Selecting from crystals that contain tin by their mean nearest-neighbour distances

Which of 10 crystals that contain tin has a mean nearest-neighbour distance of 2.488 Å, within 0.040 Å? To find out, the mean nearest-neighbour distance is calculated with PBEsol in the unnamed code for one candidate at a time. The following table gives the mean atomic mass, known already, for all candidates.

\begin{tabular}{lr}
\hline
candidate & mean atomic mass (u) \\
\hline
AgSn3 (P-3m1) & 116.0 \\
Na2SnO3 (C2/c) & 35.4 \\
HfSn3O8 (C2/m) & 55.2 \\
CuAg5Sn2 (Pmm2) & 105.0 \\
Fe3Sn (P6\_3/mmc) & 71.6 \\
Si2Sn (I4\_1/amd) & 58.3 \\
Si6GeSnC4 (P1) & 34.0 \\
Zn2Sn3O5 (R-3m) & 56.7 \\
SrTi2SnO6 (Amm2) & 39.8 \\
Nb4Sn3 (I4/mmm) & 104.0 \\
\hline
\end{tabular}

Among crystals that contain tin, a higher mean atomic mass has mostly gone together with a larger mean nearest-neighbour distance in earlier results, and the search makes use of this.

1. We begin with HfSn3O8, which gives 2.065 Å.
2. The result lies below the target. The next candidate therefore has a higher mean atomic mass, namely Nb4Sn3 at 104.0 u, and gives 2.908 Å.
3. Fitting a straight line to the last two results gives about 79.7 u as the mean atomic mass for the target. With 71.6 u, Fe3Sn is the nearest candidate left, and it comes out at 2.500 Å.

With this result inside the tolerance, the search among the crystals stops here.